LaAl2BiO6 (R32): biaxial strain in the (0001) plane required for a given strain normal to the plane

Task: find the biaxial strain in the (0001) plane that brings the strain normal to the plane of LaAl2BiO6 (R32) to -0.7 % (tolerance 0.1 %). Method: PBE, program: VASP. The set of settings for which results can be obtained is limited to -1.5, -0.75, +0.75 and +1.5 %.

The search begins at -1.5 %, where the value is 0.7 %. The current result is too high. It is known that a crystal that is stretched in a plane usually gets thinner across it. The search therefore moves to -0.75 %, which yields 0.4 %. A line through the last two points meets the target at about +2.00 %. The run at +1.5 %, the nearest setting, yields -0.7 %. This meets the target -0.7 % within the tolerance. The search ends, having taken three runs.

The table below collects every run described so far, in the sequence in which they were performed.

| strain (%) | normal strain (%) |
|---|---|
| -1.5 | 0.7 |
| -0.75 | 0.4 |
| 1.5 | -0.7 |